Finding the biaxial strain in the (0001) plane that gives ScAlGa2O6 (R3) the wanted mean nearest-neighbour distance

This page tracks a search: what biaxial strain in the (0001) plane brings the mean nearest-neighbour distance of ScAlGa2O6 (R3) to 1.9092 Å, to within 0.0010 Å? The calculations use PBEsol in Quantum ESPRESSO 7.5. We can run the calculations only at -2.25, -1.5, -0.75 and 0 %.

At 0 %, the first calculation yields 1.9242 Å.

With the value too high, we turn to -0.75 %, because stretching a crystal usually moves its atoms apart. This run gives 1.9168 Å.

A straight line through the last two points meets the target at roughly -1.52 %. At -1.5 %, the nearest setting, we get 1.9094 Å.

The result falls within the tolerance, and we stop after three runs.